# Looking through crystals of space group Cm that contain oxygen for a given density

So here's the problem: of 13 crystals of space group Cm that contain oxygen, which one has a density of 3.87 g/cm³, to within 0.10 g/cm³? We'll compute the density one candidate at a time, with r2SCAN+rVV10 in the unnamed plane-wave code. Here's the mean atomic mass of each candidate, known before we start.

| candidate | mean atomic mass (u) |
|---|---|
| V2MoO8 | 30 |
| CuCNO | 26 |
| La3LuO6 | 69 |
| Y2ZrSiO7 | 37 |
| Sc2SiGeO7 | 28 |
| Mg4ZnCd2O7 | 36 |
| La3YO6 | 60 |
| AgCNO | 37 |
| AlGaO3 | 29 |
| W4S3O5 | 76 |
| NbVO5 | 32 |
| Y2TiSiO7 | 33 |
| ScGaO3 | 33 |

For crystals of space group Cm that contain oxygen, the mean atomic mass and the density have mostly risen together in earlier results: a higher mean atomic mass, a higher density. That tells us where to look next.

1. Let's begin with ScGaO3. Its density is 4.65 g/cm³.
2. Since that's too high, we look for a lower mean atomic mass. For Sc2SiGeO7 the mean atomic mass is 28 u, and the result is 3.85 g/cm³.

That meets the target of 3.87 g/cm³ within the tolerance, so this crystal is the answer. The search took two runs.